This example searches 10 crystals that contain indium for a band gap of 1.0 eV, within 0.1 eV. Using CP2K with LDA, we calculate the candidates one by one. Each candidate's mean nearest-neighbour distance has been calculated before, and the values are summarised below.

```
candidate     structure  mean nearest-neighbour distance (Å)
Al4InSb5            R3m                                2.651
Al3InN4            Pmm2                                1.906
Sc3InN4            Pmm2                                2.112
Al3InN4           P-43m                                1.923
InCuAgSn             Pm                                2.680
In3Ag3TeSe5          Cm                                2.727
Cs2In2Br3Cl3       Fmm2                                2.850
In5BP6               Cm                                2.283
AlIn2As2N          Imm2                                2.307
AlGaIn2P4          Pmm2                                2.401
```

In earlier results for crystals that contain indium, the mean nearest-neighbour distance and the band gap have mostly moved in opposite directions, so that a larger mean nearest-neighbour distance usually means a smaller band gap. We follow this pattern when choosing the next candidate.

For the first candidate, Al3InN4 (P-43m), the band gap is 2.8 eV. Too high. Al4InSb5, with a larger mean nearest-neighbour distance of 2.651 Å, comes next. It yields 0.8 eV. As the value falls short of the target, a crystal with a smaller mean nearest-neighbour distance is chosen next. This is AlGaIn2P4, at 2.401 Å, and the result is 1.3 eV. After three runs, it is worth taking stock. The rule behind the search, together with the values computed so far, places the wanted mean nearest-neighbour distance between 2.401 Å and 2.651 Å. None of the candidates left to try has a value in that interval, so the search stops at this point. Of the crystals computed, Al4InSb5 came closest, at 0.8 eV.